**Screening crystals that contain sodium for a target density**

Out of 10 crystals that contain sodium, one is sought whose density equals 2.87 g/cm³ within 0.08 g/cm³. The density is computed candidate by candidate with PET-MAD-S 1.6 in UPET 0.3.1.

The mean atomic mass of each candidate needs no new calculation. It is given in the table below.

| candidate | mean atomic mass (u) |
|---|---|
| KNa3Ga6 (I4mm) | 52.64 |
| Na2PtO3 (Fddd) | 48.18 |
| NaLi5Br2Cl4 (C2/m) | 29.94 |
| NaSbN2 (I-42d) | 43.19 |
| NaLi3F4 (Pm-3m) | 14.98 |
| CsNaS (P4/nmm) | 62.65 |
| NaSnHBr2 (P4/mmm) | 60.50 |
| Na2ScInF6 (Fm-3m) | 31.97 |
| NaBeAs (half-Heusler) | 35.64 |
| Na2SrGeS4 (I-42m) | 41.81 |

For crystals that contain sodium, those with a higher mean atomic mass have mostly shown a higher density in earlier results. The choice of the next candidate follows this pattern.

The calculation begins with CsNaS and yields 3.48 g/cm³. The value exceeds the target, so the search moves to a lower mean atomic mass. The next candidate, KNa3Ga6, has 52.64 u. It yields 3.61 g/cm³. For KNa3Ga6, the value moved the wrong way. The mean atomic mass alone does not determine the result. Further candidates are examined. Since the result is too high, a candidate with a lower mean atomic mass is chosen. NaSbN2 has a mean atomic mass of 43.19 u and gives 4.61 g/cm³. With NaSbN2, the value moved away from the target instead of toward it. The mean atomic mass does not account for everything. The search is continued. Since the result is too high, a candidate with a lower mean atomic mass is chosen. NaLi5Br2Cl4 has a mean atomic mass of 29.94 u and gives 2.62 g/cm³. Fitting a straight line through the last two results points to a mean atomic mass of about 31.60 u. Na2ScInF6 is the closest candidate left, at 31.97 u, and gives 2.94 g/cm³. With this result the sought crystal is found. The search is complete.